The biaxial strain in the (0001) plane at which the in-plane stress of LaFe2BiO6 (R3) reaches 3.094 GPa, within 0.600 GPa, is sought here by calculations with PBE in VASP 6.6.1. The settings considered here are restricted to -2, -1, +1 and +2 %.

The search is begun at −2 %, where −6.164 GPa is found. It is known that more stretching needs more tensile stress. With the current value too low, the calculation was therefore repeated at −1 %, which yielded −3.025 GPa. A linear estimate from the last two runs places the target near +0.9 %. The closest setting available is +1 %, and it yields 2.893 GPa. With this value, the target of 3.094 GPa is met within the tolerance, so the search was ended after three runs.